Finding the share of As replaced by Sb that gives AlInAsP (R3m) the wanted mean nearest-neighbour distance

The target was a mean nearest-neighbour distance of 2.5114 Å for AlInAsP (R3m), with a tolerance of 0.0030 Å, and the setting to find was the share of As replaced by Sb. All runs used PBE in VASP 6.6.1. I was limited to runs at 0, 25, 50, 75 and 100 %, so no intermediate settings were tried.

I started at 25 %, which gave 2.4651 Å. This was too low. With only one result I could not tell which way to move, so the second run was at 75 %, giving 2.4925 Å. The step was in the right direction but too small. Going further to 100 % gave 2.5095 Å. With that run inside the tolerance, the search was complete after three runs.

Here are all the runs described above, in the order I ran them:

```
share replaced (%)	mean nearest-neighbour distance (Å)
25	2.4651
75	2.4925
100	2.5095
```